Among 11 crystals of three elements, which reaches a maximum zone-centre phonon frequency without LO shift of 712 cm⁻¹ to within 30 cm⁻¹? GPAW 26.7.0 calculations with PBEsol, one candidate at a time, will tell.

Earlier calculations give the following volumes per atom for the candidates.

| candidate | structure | volume per atom (Å³) |
|---|---|---|
| AlTlSb2 | P-4m2 | 32.5 |
| CaCN2 | R-3m | 14.3 |
| Ga3Sb2As | Imm2 | 26.6 |
| RbAgCl2 | P-3m1 | 26.2 |
| TaAlGa2 | I-4m2 | 15.6 |
| BaLiP | P-62m | 25.1 |
| Cd2PCl | P3m1 | 27.1 |
| BaMnF6 | Fm-3m | 21.0 |
| Ge3SeS2 | I4/mmm | 19.8 |
| TaBO4 | I4_1/amd | 8.9 |
| KHgSb | P6_3mc | 38.5 |

In earlier results for crystals of three elements, volumes per atom and maximum zone-centre phonon frequencies without LO shift mostly move in opposite directions: a larger volume per atom, a lower maximum zone-centre phonon frequency without LO shift. The selection follows this trend. We start with Ge3SeS2 and obtain 197 cm⁻¹. The result is below the target. We move to a smaller volume per atom and take CaCN2 (14.3 Å³), which gives 2059 cm⁻¹. The result is above the target. We move to a larger volume per atom and take TaAlGa2 (15.6 Å³), which gives 300 cm⁻¹. No crystal was found. Judging by the results and the search rule, the volume per atom should lie between 14.3 Å³ and 15.6 Å³, yet every remaining candidate falls outside this interval. Closest was TaAlGa2, with 300 cm⁻¹.